We looked for the pressure that brings the mean nearest-neighbour distance of NaCuB2Te4 (I422) to 2.445 Å (tolerance 0.002 Å), calculating with PBEsol in VASP. Only 0, 2, 4 and 8 GPa can be used as settings for the runs.

The first run, at 4 GPa, gives 2.433 Å. Because pressure usually brings the atoms closer together, a result that is too low calls for a move towards 2 GPa. That run gives 2.445 Å. That is within the tolerance of the target, so the search stops here.